### Progress report: searching crystals of space group Cm for a given mean nearest-neighbour distance

The task is to find, among 12 crystals of space group Cm, a crystal whose mean nearest-neighbour distance is 2.26 Å to within 0.03 Å. Each candidate is calculated separately using UPET with PET-OMAD-S. Here is the mean atomic mass of every candidate, known in advance.

| candidate | mean atomic mass (u) |
|---|---|
| Zn2Cd2HgS5 | 71.65 |
| Al2Ga3BN6 | 29.83 |
| Ge9C | 66.57 |
| HfZnAl4N6 | 36.32 |
| ZrHf2TiN4 | 69.01 |
| Zn3Cd5Te8 | 111.19 |
| Co2NiRuSi8 | 41.86 |
| Al6GaBN8 | 22.16 |
| HfGeSn2As4 | 98.53 |
| AlGaIn2N4 | 47.80 |
| Al2In4Sb2AsP3 | 77.05 |
| Zn5CdTe3Se3 | 88.25 |

I used a trend from earlier results for crystals of space group Cm. Those with a higher mean atomic mass mostly also have a larger mean nearest-neighbour distance.

1. The first candidate is Zn3Cd5Te8, with a mean nearest-neighbour distance of 2.70 Å.
2. Above target, so the next candidate is Zn2Cd2HgS5, with a lower mean atomic mass of 71.65 u. It gives 2.40 Å.
3. Drawing a straight line through the two latest results suggests a mean atomic mass of roughly 53.20 u. The closest remaining crystal is AlGaIn2N4, at 47.80 u, which yields 1.97 Å.
4. From a linear estimate over the last two runs, the mean atomic mass should be about 63.88 u. The closest remaining candidate is Ge9C at 66.57 u, which gives 2.27 Å.

This is the crystal I was looking for, so the search ends after four runs.